### Screening of crystals that contain cadmium for a target value of bulk modulus

For 12 crystals that contain cadmium, the task is to find one whose bulk modulus equals 36.58 GPa within 5.00 GPa, by calculating the bulk modulus of single candidates in SIESTA 5.4.2 with PBE.

The table below lists the formation energy of the candidates, as determined in earlier calculations.

```
candidate      structure  formation energy (eV/atom)
In2Cd       antifluorite                      0.0479
CdHgS2            P4/mmm                     -0.3699
TaCd2BiO6            R-3                     -1.8386
ZnCd4TeSe4           R3m                     -0.5653
CdHg4Te5           I-4m2                     -0.2575
Cd2SeS             P-4m2                     -0.6456
YCd4AsO4          P4/mmm                     -1.2850
CdHg2Te2S           Imm2                     -0.3294
Zn3CdO4            Pm-3m                     -1.3731
AlCd7             P4/mmm                      0.0136
MgZn2CdO4         I4/mmm                     -1.6317
CdPt3         Cu3Au type                     -0.1881
```

Among crystals that contain cadmium, a higher formation energy has mostly been found together with a lower bulk modulus in earlier results, and the search is guided accordingly. Zn3CdO4 was calculated first and yielded 160.39 GPa. Since the value was above the target, In2Cd was tried next, with a higher formation energy of 0.0479 eV/atom. The result was 34.47 GPa. This is within the tolerance of the target, so this crystal is the one sought, and the search was ended after two runs.